Which strain along [110] under uniaxial stress sets the mean nearest-neighbour distance of GaCo (CsCl type) to a given value

For GaCo (CsCl type), I searched for the strain along [110] under uniaxial stress that gives a mean nearest-neighbour distance of 2.4538 Å within 0.0005 Å, using PET-OMAD-S in UPET 0.3.1. There are no runs outside -3.6, -2.4, -1.2 and 0 %, so intermediate settings cannot be checked.

I began at 0 % and got 2.4598 Å. The last value is too high, and stretching a crystal usually moves its atoms apart. The next setting is therefore -2.4 %, with a result of 2.4529 Å. With the target between the values at -2.4 % and 0 %, a run at -1.2 % gives 2.4541 Å. The target was 2.4538 Å, and this result is within the tolerance, which ends the search.